## Screening of zirconium-doped crystals that contain oxygen for a chosen change in volume per atom

This search covers 12 zirconium-doped crystals that contain oxygen. It looks for a change in volume per atom of 1.321 %, within 0.200 %. Each run is a PBEsol calculation in VASP 6.6.1 for a single candidate. The following table gives the distance to the site's neighbours of the candidates. These values come from earlier calculations.

\begin{tabular}{lrrr}
\hline
candidate & crystal structure & defect & mean distance to neighbours (Å) \\
\hline
HfTiCO & R3m & Zr-doped, cell of 28 atoms & 2.27 \\
HfNbO4 & P-4m2 & Zr-doped, cell of 24 atoms & 2.08 \\
TiNbO4 & Pmma & Zr-doped, cell of 24 atoms & 2.02 \\
KLiNb2O6 & C2 & Zr-doped, cell of 30 atoms & 2.08 \\
Al2O3 & R-3c & Zr-doped, cell of 40 atoms & 2.13 \\
LaTiNO2 & I2\_12\_12\_1 & Zr-doped, cell of 30 atoms & 2.16 \\
HfO2 & P2\_1/c & Zr-doped, cell of 24 atoms & 2.15 \\
LuScTa2O8 & P2 & Zr-doped, cell of 24 atoms & 2.10 \\
La3ScO6 & R3 & Zr-doped, cell of 30 atoms & 2.19 \\
LaAlO3 & Imma & Zr-doped, cell of 40 atoms & 2.61 \\
K2V2MnO7 & P-42\_1m & Zr-doped, cell of 24 atoms & 1.96 \\
NaLiTa2O6 & R3 & Zr-doped, cell of 40 atoms & 2.07 \\
\hline
\end{tabular}

Earlier results cover zirconium-doped crystals that contain oxygen. Within this group, the change in volume per atom is mostly smaller when the distance to the site's neighbours is larger. This trend guides the next choice.

Zr-doped K2V2MnO7 is calculated first. It gives 3.734 %. The value lies above the target. So the next candidate should have a larger distance to the site's neighbours. Zr-doped LaTiNO2 is chosen, at 2.16 Å. Its result is −1.321 %. By a straight line through the last two points, the target needs a distance to the site's neighbours of about 2.06 Å. Of the remaining crystals, Zr-doped NaLiTa2O6 is closest with 2.07 Å. It yields 1.412 %. The tolerance is met. This crystal is the result of the search.